Calculations with vdW-DF2, run in VASP, are used to find the share of Mg replaced by Sb at which Mg2PN3 (Cmc2_1) has a lattice parameter b of 5.7349 Å to within 0.0200 Å. The choice of setting is confined to 0, 6.25, 12.5 and 25 %.

A first run at 25 % yields 5.9886 Å.

The search began at one end of the range, where the value came out too high. Moving to the only side left, 6.25 % gives 5.7396 Å.

That is close enough to 5.7349 Å, and the search finishes here.